**Locating a target minimum direct gap within a set of crystals that contain aluminium**

The aim was to identify, among 12 crystals that contain aluminium, a crystal whose minimum direct gap is 3.775 eV to within 0.100 eV, with each candidate calculated in turn by PBEsol in Quantum ESPRESSO. The following table collects the volumes per atom of the candidates, which are known from earlier calculations.

```
candidate    structure  volume per atom (Å³)
LaYAl2O6           R32                10.480
AlGa2P3          I-4m2                20.234
AlInAs2          I-42d                25.321
TaAlO4          Cmc2_1                11.858
AlIn2P3             Cc                23.517
Zn4AlInO7     P6_3/mmc                11.490
Al2GeO5           Pnma                11.011
AlInSbP          P-4m2                26.913
AlB4N5             R3m                 6.744
Al2Ga3InAs6       P3m1                23.647
Sc2Al2GaSb5       Imm2                30.974
Al4As3P          P-43m                22.249
```

Since earlier results for crystals that contain aluminium show that a larger volume per atom mostly goes with a smaller minimum direct gap, the candidates are chosen with this in mind. The search starts with LaYAl2O6, which yields a minimum direct gap of 4.599 eV. As the result is too high, TaAlO4 was taken next because of its larger volume per atom, 11.858 Å³, and it gives 3.248 eV. The value lies below the target, and the next candidate, Al2GeO5, has a smaller volume per atom of 11.011 Å³. It yields 3.793 eV. Since this lies within the tolerance, this crystal is the one that was looked for, and three runs were needed in all.